## Picking a crystal from crystals of three elements by its effective electron mass

Among 10 crystals of three elements, we look for one with an effective electron mass of 0.22 mₑ, to within 0.02 mₑ. Calculations use LDA in SIESTA 5.4.2, one candidate per run. Structural relaxation was done beforehand, with r2SCAN+D3(BJ). The candidates and their band gap, as found in earlier calculations, are these:

```
candidate  structure  band gap (eV)
Sb4Se3S3          Pm            0.9
Zr2PtS6        P-31m            1.1
W4Se7S           R3m            1.0
Sb4Se3S3      Pmn2_1            0.9
ZnSn3O4         I4mm            1.2
MgSn5O6           Cm            0.7
Bi4Te3S3         R3m            0.4
ScAuF4          Cmmm            0.8
Mo2TeSe3        Imm2            0.7
HgPbTe2          R3m            0.4
```

Earlier results for crystals of three elements show that those with a larger band gap mostly have a larger effective electron mass. We use this to guide the choice.

For Sb4Se3S3 (Pmn2_1), the first crystal calculated, the effective electron mass is 0.37 mₑ. That result is too high, so a crystal with a smaller band gap comes next: MgSn5O6, whose band gap is 0.7 eV. It gives 0.33 mₑ. The last value is too high. A smaller band gap points to Bi4Te3S3, at 0.4 eV, which gives 0.23 mₑ. This crystal meets the target, and the search ends after three runs.